This section reports on a search among 13 crystals of four elements for one with a maximum zone-centre phonon frequency without LO shift of 698.31 cm⁻¹, with a tolerance of 20.00 cm⁻¹. Each candidate is calculated in turn with SevenNet-0 in SevenNet. Earlier calculations provide the volume per atom for every candidate, as set out in the following table.

| candidate | structure | volume per atom (Å³) |
|---|---|---|
| NiAg4PdSn2 | Pm | 17.7 |
| ZrTiVN3 | I4mm | 10.4 |
| Li2AlGaO4 | C2/m | 8.7 |
| In2NiCu2Ag | P-6m2 | 16.2 |
| ScTaMnCo | P4mm | 14.4 |
| Ge3SnTe3Se | Cm | 28.6 |
| Mn3Al6CoCu2 | P4/mmm | 12.9 |
| TiGe2SnO6 | Fm-3m | 12.5 |
| MnPb3Te2Se2 | Pm | 31.8 |
| Rb2BaSrBr6 | P2_1/c | 42.3 |
| WGe2SnO8 | P2/m | 11.1 |
| ZrGeSn2O8 | Pmm2 | 11.5 |
| Sc2InBiO6 | Cm | 13.1 |

Within crystals of four elements, earlier results suggest that the maximum zone-centre phonon frequency without LO shift is mostly lower where the volume per atom is larger. The candidates are chosen with this in mind. The first candidate is WGe2SnO8, whose maximum zone-centre phonon frequency without LO shift comes out as 758.36 cm⁻¹. The last result is too high, so a crystal with a larger volume per atom was taken next: Sc2InBiO6, with a volume per atom of 13.1 Å³. It gave 611.96 cm⁻¹. The result lies below the target. Accordingly, ZrGeSn2O8 was selected, whose volume per atom of 11.5 Å³ is smaller. Its calculation yielded 711.86 cm⁻¹. This identifies the crystal sought, and no further candidates need to be examined.